Using PET-OMAD-S in UPET, we determine the share of Pb replaced by Sn at which LaPb3 (Cu3Au type) attains a Young's modulus of 41.1 GPa, to within 1.0 GPa. We compute this quantity only at 0, 33.3, 66.7 and 100 %.

The search begins at 33.3 %, which yields 31.9 GPa. Being too low, this result needs a second run to indicate the direction. At 66.7 %, we obtain 41.3 GPa. This result lies within the tolerance, and the search ends. An interpolation between the calculated points reaches 41.1 GPa exactly at about 66.0 %.